Among 12 sheets that contain bismuth, which one comes to an ionisation energy of 5.81 eV, within 0.06 eV? To find out, r2SCAN+D3(BJ) calculations are run in VASP 6.6.1, one crystal at a time. All structures used here come from an earlier relaxation with PBE+D3(BJ).

The band gap of each candidate is known from earlier calculations:

| candidate | form | band gap (eV) |
|---|---|---|
| Bi2Sb4Te3Se6 | single layer | 1.139 |
| Bi2TeSe2 | 3 layers | 0.913 |
| Bi2Se3 | 2 layers | 0.737 |
| BiSbTeSe2 | single layer | 1.186 |
| Bi2Te2Se | 3 layers | 0.542 |
| Bi2Te3 | 3 layers | 0.650 |
| BiSbI6 | single layer | 2.583 |
| Bi2S2O | 2 layers | 0.821 |
| Bi4Se3S3 | single layer | 1.304 |
| InBiSe3 | single layer | 0.856 |
| Bi2S3 | turned 180°, S over S | 1.286 |
| BiSbBr6 | 2 layers | 2.733 |

Earlier results for sheets that contain bismuth show that those with a larger band gap mostly have a higher ionisation energy. This guides the choice of the next candidate. We start with Bi4Se3S3. Its ionisation energy comes out as 6.37 eV. Since the value lies above the target, we take Bi2Te3, whose band gap is smaller at 0.650 eV. Its result is 5.04 eV. A linear estimate through the last two points gives a band gap of about 1.029 eV. The remaining crystal closest to that is Bi2Sb4Te3Se6, at 1.139 eV. It comes out at 5.70 eV. The linear estimate from the last two results is a band gap of about 1.220 eV. The closest remaining candidate is BiSbTeSe2 (1.186 eV). It gives 5.80 eV. The result is within the tolerance. This is the crystal we were searching for.